**Finding the strain along [001] under uniaxial stress at which ZrHfO4 (P-4m2) reaches a set effective electron mass**

Goal: an effective electron mass of 0.86 mₑ for ZrHfO4 (P-4m2), within 0.01 mₑ, by adjusting the strain along [001] under uniaxial stress. All runs use WC in FLEUR MaX-R8.1. The geometries come from a prior relaxation carried out with PBE. Calculations can be run at 0, +1, +2 and +3 %, but not at values in between or beyond these.

My first run is at +1 % and gives 0.89 mₑ. This is too high. To learn which way to move, I run a second point at +3 %, which gives 0.95 mₑ. Drawing a straight line through the last two points, I expect the target at about 0.0 %. The run at 0 %, the nearest setting, gives 0.86 mₑ. With that, the target is met and no further runs are needed.